Which of 9 crystals of the CdI2 type has a static permittivity of 30.07, within 1.00? We calculate the static permittivity for one candidate at a time. Each run uses PBE+D3(BJ) in VASP 6.6.1.

For each candidate, the minimum direct gap is already known from previous calculations. The table collects them.

```json
[
  {"candidate": "HfO2", "minimum direct gap (eV)": 4.92},
  {"candidate": "MgI2", "minimum direct gap (eV)": 3.76},
  {"candidate": "CaBr2", "minimum direct gap (eV)": 4.65},
  {"candidate": "SiS2", "minimum direct gap (eV)": 1.97},
  {"candidate": "PtO2", "minimum direct gap (eV)": 1.90},
  {"candidate": "MgBr2", "minimum direct gap (eV)": 4.38},
  {"candidate": "ZrS2", "minimum direct gap (eV)": 1.42},
  {"candidate": "CdCl2", "minimum direct gap (eV)": 3.60},
  {"candidate": "SnS2", "minimum direct gap (eV)": 1.74}
]
```

The choice is guided by earlier results for crystals of the CdI2 type. In those, the minimum direct gap and the static permittivity mostly move in opposite directions. A larger minimum direct gap therefore points to a lower static permittivity.

The first calculation is for ZrS2. It gives 36.67. We are above the target. Next is SiS2, with a larger minimum direct gap of 1.97 eV. Its result is 11.72. A straight line through the last two results puts the target at a minimum direct gap of about 1.57 eV. Of the remaining candidates, SnS2 comes nearest, with 1.74 eV. It gives 15.40. The search ends here without a match. Based on the results so far and the rule that guided the search, the wanted crystal should have a minimum direct gap between 1.42 eV and 1.74 eV. None of the untried candidates has a minimum direct gap in that range. The closest result was that of ZrS2, with 36.67. The search took three runs in total.